Candidates from a set of 9 films with (110) faces that contain nickel are calculated in turn, with PBEsol in SIESTA, until one has a net spin moment per atom within 0.1 μB of 1.5 μB. Earlier calculations provide the following mean nearest-neighbour distance for the candidates.

| candidate | crystal structure | film | mean nearest-neighbour distance (Å) |
|---|---|---|---|
| Fe3Ni2(110) | I4/mmm | 7.1 Å | 2.428 |
| Mn2FeNi(110) | P4mm | 3.5 Å | 2.405 |
| NiPt(110) | – | 8 Å, Pt at the surface | 2.548 |
| FeNi2Pt(110) | Pmmm | 6.3 Å | 2.479 |
| Ni2Pt(110) | – | 7 Å, Pt at the surface | 2.444 |
| Ni2CuPt(110) | – | 8 Å, Cu at the surface | 2.464 |
| Ni2Cu(110) | – | 7 Å, Cu at the surface | 2.443 |
| FeNi2(110) | – | 7 Å, Fe at the surface | 2.390 |
| Ni2AuPt(110) | – | 8 Å, Au at the surface | 2.547 |

Earlier results for films with (110) faces that contain nickel show that those with a larger mean nearest-neighbour distance mostly have a smaller net spin moment per atom. This guides the choice. Ni2Pt(110) is calculated first and gives a net spin moment per atom of 0.6 μB. The value lies below the target. Next comes FeNi2(110), which has a smaller mean nearest-neighbour distance, namely 2.390 Å, and gives 1.4 μB. This crystal is the one sought, and the search ends.